Finding the biaxial strain in the (110) plane that gives ZnCu2GeSe4 (I-42m) a chosen minimum direct gap

Which biaxial strain in the (110) plane gives ZnCu2GeSe4 (I-42m) a minimum direct gap of 0.71 eV, to within 0.01 eV? HSE06 runs in the unnamed code settle this. The accessible settings are limited to 0, +0.75, +1.5 and +2.25 %.

The first run, at 0 %, gives 0.88 eV.

With the first run at the edge of the range already too high, the remaining candidates all lie on one side. The next is +1.5 %, with 0.77 eV.

The last two runs give a linear estimate of about +2.32 %. At +2.25 %, the nearest available setting, the result is 0.72 eV.

This matches the target of 0.71 eV within the tolerance, so the search ends after three runs.